# Searching crystals of space group Pm that contain nitrogen for a target density of states near the Fermi level

Among 11 crystals of space group Pm that contain nitrogen, we are looking for a density of states near the Fermi level of 0.22 states/eV per atom, within 0.02 states/eV per atom, calculating one candidate after another with PBE in GPAW. For the geometry, we relied on structures relaxed earlier with PBEsol. Each candidate's mean atomic mass is known in advance, and the list is below.

| candidate | mean atomic mass (u) |
|---|---|
| GaInSbN | 80 |
| Ga4AsPN2 | 52 |
| In4AsPN2 | 74 |
| AlGaPN | 35 |
| ZrNb3CN3 | 53 |
| Al2Ga2SbN3 | 45 |
| Ta3CrCN3 | 81 |
| Al2Ga2AsN3 | 39 |
| Al4AsPN2 | 30 |
| CrW3CN3 | 82 |
| TaNbCN | 75 |

Among crystals of space group Pm that contain nitrogen, a higher mean atomic mass has mostly gone with a higher density of states near the Fermi level in earlier results, so that is our guide here.

The search opens with ZrNb3CN3. Its density of states near the Fermi level is 0.38 states/eV per atom. The result is above the target, so the next pick has a lower mean atomic mass. That is AlGaPN, with 35 u, and it gives 0.07 states/eV per atom. The straight line through the last two results reaches the target at a mean atomic mass of about 44 u, so Al2Ga2SbN3, with 45 u, is next. It comes out at 0.23 states/eV per atom. This is the one we were looking for, found after three runs.